The question here concerns Ni2SiGe (Pmn2_1): for what biaxial strain in the (001) plane is its in-plane stress equal to -2.780 GPa, within 0.500 GPa? I address it with PBEsol, as implemented in VASP. Calculations are available only at the following settings: -2, -1, +1 and +2 %.

I started the search at +2 %, where the value comes out as 4.636 GPa.

The search has so far produced a value that is too high. As more stretching needs more tensile stress, the setting to try next is +1 %. Its result is 2.483 GPa.

A linear estimate from the last two results places the target near -1.4 %. I therefore ran at -1 %, the closest setting available, which gives -2.718 GPa.

This meets the target of -2.780 GPa within the tolerance, which concludes the search.

For reference, I collect every run from this section in the following table, in the order in which they were carried out.

| strain (%) | in-plane stress (GPa) |
|---|---|
| 2 | 4.636 |
| 1 | 2.483 |
| -1 | -2.718 |